This part of the report searches for the biaxial strain in the (0001) plane that gives Ga2O3 (R-3c) an effective hole mass of 1.48 mₑ, within 0.02 mₑ, based on calculations with PBEsol in ABINIT. Only the settings -3, -1.5, 0, +1.5 and +3 % were available for the runs.

The search begins at 0 %, where the result is 1.37 mₑ. As the value so far is too low and one run gives no direction, a second calculation at +3 % was carried out, with the result 1.60 mₑ.

According to a straight line through the last two points, the target lies at about +1.4 %. The nearest setting that can be used is +1.5 %, which gives 1.49 mₑ. Since this result lies within the tolerance, the search was complete after three runs.